The target is a density of 5.174 g/cm³ for In5As3P2 (Imm2), within 0.006 g/cm³, and the variable to adjust is the biaxial strain in the (010) plane. Each run was a calculation with GFN1-xTB in tblite. The calculations were limited to the settings -0.75, 0, +0.75 and +1.5 %. Any answer therefore refers to one of these values rather than to a point in between.

The first run, at 0 %, gives 5.215 g/cm³.

It is known that stretching a crystal usually lowers its density. As the result up to this point was too high, this pointed towards +0.75 %, which gave 5.176 g/cm³.

Since this is within the tolerance, the search stopped at this point, having taken two runs.